Among 12 crystals of four elements, the task is to find a crystal whose minimum direct gap is 0.404 eV to within 0.100 eV. The minimum direct gap is calculated with rVV10, in the unnamed code, candidate by candidate.

The volume per atom of each candidate, from earlier calculations, is listed below.

| candidate | volume per atom (Å³) |
|---|---|
| TiSnPb2O6 (P4mm) | 14.48 |
| ZrHf2Se4S2 (Cm) | 24.93 |
| H4CN2O (P2_1/c) | 8.86 |
| Mo2Te2SeS (Cm) | 23.16 |
| Zn3SnTeSe3 (Pm) | 27.61 |
| H4CSN2 (Pmc2_1) | 10.68 |
| GeSb2Te3Se (R3m) | 31.30 |
| WMoTe3S (C2/m) | 24.52 |
| GeSnSb4S8 (R-3m) | 24.61 |
| GaB2PN2 (Cm) | 13.83 |
| CrW2MoO12 (Cm) | 12.65 |
| Ge4SnTe4Se (R3m) | 29.33 |

For crystals of four elements, earlier data link a larger volume per atom to a smaller minimum direct gap in most cases, and this steers the selection. First comes ZrHf2Se4S2. Its minimum direct gap is 1.242 eV. Above target. Next is GeSb2Te3Se, whose volume per atom is larger, at 31.30 Å³. It returns 0.450 eV. The result is close enough to the target, and the search among crystals stops here.